For Sc3AlN4 (C2/m), we vary the biaxial strain in the (001) plane until the density matches 4.573 g/cm³ to within 0.008 g/cm³, calculated with LDA in CP2K. Only the settings -2.4, -1.6, -0.8 and 0 % are admissible for the calculations.

The search begins at 0 %, with a result of 4.422 g/cm³. The value obtained so far is too low. It is known that stretching a crystal usually lowers its density, so the search moves to −1.6 % and obtains 4.522 g/cm³. From a straight line through the last two runs, the target lies near −2.42 %. Running at the nearest setting, −2.4 %, yields 4.573 g/cm³. This lies within the tolerance, and the search ends after three runs.